**A search of crystals of space group Fm-3m for a given elastic constant C12**

Target: an elastic constant C12 of 158.3 GPa, within 6.0 GPa, among 12 crystals of space group Fm-3m. Method: r2SCAN in GPAW 26.7.0, one candidate per run. The following values of formation energy come from earlier calculations on the candidates.

```
candidate   formation energy (eV/atom)
AlCu3                           -0.182
Rb2PtI6                         -1.083
HfTiBr6                         -1.470
HfTiCl6                         -1.871
Rb2PtCl6                        -1.489
Rb2SnCl6                        -1.762
Rh7W                            -0.101
Cd6Mo                            0.122
Zn6Mo                           -0.038
K2PtCl6                         -1.456
Cu7W                             0.359
Cs2AgBiBr6                      -1.426
```

A guide for the search comes from earlier results for crystals of space group Fm-3m. Within this group, a higher formation energy mostly goes with a higher elastic constant C12.

The first run is for Rb2PtCl6 and gives 11.9 GPa.

The value is too low, so the search turns to a higher formation energy: Cd6Mo, at 0.122 eV/atom, gives 66.2 GPa.

Since the value is too low, the next crystal should have a higher formation energy. The choice is Cu7W, at 0.359 eV/atom, and it yields 154.8 GPa.

Cu7W meets the target of 158.3 GPa with 154.8 GPa, after three runs.